The question here is at which share of Si replaced by P the distance to the site's neighbours of Si10GeSn (Cm) reaches 2.3466 Å, within 0.0010 Å. We'll answer it with PBEsol calculations in VASP. We can only run it at 0, 3.33, 5 and 10 %, so those are the settings to pick from.

Starting at 5 %, we get 2.3395 Å. We're under the target. To see which way things go, we try 10 %, and that gives 2.3375 Å. Wrong direction, so we go the other way, to 0 %, and get 2.3642 Å. The target lies between the results at 0 % and 5 %, so we try 3.33 %, which sits between them. It gives 2.3462 Å. So we're within the tolerance, and that ends the search.